Here, 13 lead-doped crystals that contain tin are candidates, and the task is to find one whose change in volume per atom is 0.26 %, within 0.05 %. Change in volume per atom is calculated for each in turn with PBEsol in the unnamed code.

Earlier calculations give the distance to the site's neighbours for each candidate, as listed below.

```
candidate   crystal structure                      defect  mean distance to neighbours (Å)
Zn2GeSnAs4                I-4  Pb-doped, cell of 40 atoms                             2.69
CuSnF6                    P-1  Pb-doped, cell of 32 atoms                             2.11
Au6GeSn                  Pmm2  Pb-doped, cell of 32 atoms                             3.02
Zn3Al2SnO8                 Cm  Pb-doped, cell of 28 atoms                             2.19
Mo3Sn                   Pm-3n  Pb-doped, cell of 32 atoms                             2.86
SnSe                rock salt  Pb-doped, cell of 32 atoms                             3.01
ZrTiSn2                Pmn2_1  Pb-doped, cell of 32 atoms                             3.03
Si2GeSn                 P-6m2  Pb-doped, cell of 32 atoms                             2.63
CaSnO3                    R-3  Pb-doped, cell of 40 atoms                             2.19
GeSn4Te5                   I4  Pb-doped, cell of 40 atoms                             3.16
SnS2                 I4_1/amd  Pb-doped, cell of 24 atoms                             2.67
Ba5Ga5Sn                P-6m2  Pb-doped, cell of 44 atoms                             3.49
SrSnS3                   Pnma  Pb-doped, cell of 40 atoms                             2.69
```

Among lead-doped crystals that contain tin, a larger distance to the site's neighbours has mostly gone with a smaller change in volume per atom in earlier results. The search uses this as a guide.

1. Starting with Pb-doped Au6GeSn, the change in volume per atom comes out as 1.17 %.
2. Too high. Next comes Pb-doped GeSn4Te5, whose distance to the site's neighbours is larger at 3.16 Å, and it gives 1.11 %.
3. Since the result is too high, Pb-doped Ba5Ga5Sn is chosen for its larger distance to the site's neighbours (3.49 Å). It gives 0.25 %.

This is within the tolerance of the target, so this crystal is the one sought.